Which biaxial strain in the (001) plane brings the strain normal to the plane of MgZn3O4 (I-42m) to -1.11 % within 0.20 %? PET-OMAD-S runs in UPET decide it. Settings other than -1.5, -0.75, +0.75 and +1.5 % cannot be run.

Run 1, at +1.5 %, gives -2.33 %. The result so far is too low, and a crystal that is stretched in a plane usually gets thinner across it. -0.75 % is therefore next and gives 1.09 %. A straight line through the last two results points to about +0.70 %. +0.75 % is the nearest setting and gives -1.15 %. This lies within tolerance. No further runs are needed.